Target shear modulus within crystals that contain indium: candidate search

Among 11 crystals that contain indium, one with a shear modulus of 137.19 GPa within 0.90 GPa is searched for. Each candidate is calculated in turn with PET-MAD-S 1.6 using UPET.

Earlier calculations give the following values of mean nearest-neighbour distance for the candidates.

| candidate | mean nearest-neighbour distance (Å) |
|---|---|
| InS (rock salt) | 2.82 |
| Ga4In4Sb7As (Pm) | 2.68 |
| In3AsPN (P3m1) | 2.37 |
| In2AsP (P2_1/m) | 2.46 |
| Sc3AlInN5 (R3m) | 2.20 |
| Mg10Al3In (Cm) | 2.87 |
| In3Sb2P (P3m1) | 2.69 |
| In2Ag7Au2Sn (Amm2) | 2.91 |
| AlInBSb3 (Cm) | 2.45 |
| ZrIn3 (Cu3Au type) | 3.16 |
| InPd5 (R32) | 2.79 |

In choosing among the candidates, use is made of the observation that, for crystals that contain indium, a larger mean nearest-neighbour distance mostly goes with a lower shear modulus.

AlInBSb3 is calculated first, giving 33.50 GPa. This is too low, so a crystal with a smaller mean nearest-neighbour distance is taken next: Sc3AlInN5, with 2.20 Å. It gives 137.00 GPa. The crystal sought is thus identified after two runs.